Search among crystals of three elements for a target band gap

Calculations with AM05 in ABINIT are made for one candidate after another, to find which of 12 crystals of three elements has a band gap of 3.022 eV within 0.200 eV. The crystal structures had been relaxed beforehand with a different method, PBEsol.

The following table lists the mean atomic mass of each candidate, which is already known.

```
candidate,mean atomic mass (u)
Li2GaPd (F-43m),47.5
Li2InPd (F-43m),58.8
NaInO (P4/mmm),51.3
Si3GeO8 (C2/m),23.7
GaInP2 (R3m),61.6
Mg2SeS (P4/mmm),39.9
Al3NO3 (R-3m),20.4
ScInO3 (R-3),41.6
HfSi4C5 (I-4m2),35.1
Si3CO8 (C2/m),18.7
TiSnO4 (I4_1/amd),38.4
TiSiO4 (F-43m),23.3
```

The choice is guided by earlier results for crystals of three elements: in these, a higher mean atomic mass mostly accompanies a smaller band gap.

The search begins with TiSnO4. Its band gap is calculated as 2.752 eV.

This is too low, so a crystal with a lower mean atomic mass is taken next: HfSi4C5, whose mean atomic mass is 35.1 u. It gives 0.498 eV.

Against the rule of thumb, HfSi4C5 lies further from the target. Other factors besides the mean atomic mass evidently play a part, and the search goes on. Since the result is too low, Si3CO8 is chosen next for its lower mean atomic mass of 18.7 u. The result is 3.089 eV.

With the target at 3.022 eV, this result is close enough, and the search concludes with this crystal.